## Matching a chosen ionisation energy among films with (001) faces: a worked exercise

Our target is an ionisation energy of 5.740 eV, with a tolerance of 0.100 eV. The candidates are 9 films with (001) faces. We compute their ionisation energies one by one with WC in SIESTA. The geometries used here come from an earlier relaxation with PBE. Before starting, we collect the band gap of each candidate. These results come from earlier calculations and appear in the table below.

```
candidate	crystal structure	film	band gap (eV)
CrO2(001)	P4_2/mnm	4.4 Å	0.6
In2WO6(001)	P4_2/mnm	9.6 Å	1.3
SrCuO2(001)	Cmcm	4.0 Å	0.4
YN(001)	rock salt	7.4 Å	0.2
Mg2ZnO3(001)	Immm	9.1 Å	1.5
K2Au2GeSe4(001)	Fddd	11.8 Å	1.5
TiO2(001)	P2_1/c	7.5 Å	2.8
Na4SnS4(001)	P-42_1c	10.5 Å	2.1
ZnSnO3(001)	C2/m	22.9 Å	1.5
```

We can use a trend found in earlier results for films with (001) faces. In these crystals, the ionisation energy is mostly higher where the band gap is larger. That guides our choice.

The search begins with SrCuO2(001), which gives 4.010 eV. The last result lies below the target. We pick In2WO6(001), since its band gap of 1.3 eV is larger. Its result is 4.811 eV. We draw a straight line through the last two results. It reaches the target near a band gap of 2.3 eV. The closest candidate left is Na4SnS4(001) (2.1 eV), which gives 5.720 eV. This is within the tolerance. So this crystal is the one we were looking for.